At which thickness of a film with (110) faces does the electron affinity of ZnO (zinc blende) come to 4.494 eV, within 0.030 eV? We determine this with HSE06@PBE in GPAW. We use crystal structures that were relaxed beforehand with PBEsol. Calculations are possible at 4.8, 6.4, 8.1 and 9.7 Å and at no intermediate or further settings.

A first calculation at 9.7 Å gives 4.731 eV.

A first result above the target at the outermost setting leaves only one direction open. The search therefore turns to 8.1 Å and finds 4.598 eV.

This moves toward the target without reaching it, so the next run lies further on, at 4.8 Å. It gives 4.207 eV.

Between 4.8 Å and 8.1 Å the result passes the target, so we run at 6.4 Å next. This gives 4.503 eV.

With this value inside the tolerance, no further run is needed.

The following table gathers all runs from this section in the order of their execution.

```
thickness (Å)  electron affinity (eV)
9.7                             4.731
8.1                             4.598
4.8                             4.207
6.4                             4.503
```